The volume per atom of TaNbC2 (P-3m1) depends on the pressure. Which pressure gives 12.848 Å³, within 0.030 Å³? MACE-MPA-0 calculations in MACE are used to find out. Runs are available only at 0, 4, 8, 12 and 16 GPa.

Run 1 at 0 GPa gives 13.145 Å³. So far the value is too high. The search moves to 8 GPa because pressure lowers the volume per atom. Result: 12.833 Å³. This is within the tolerance. The search ends.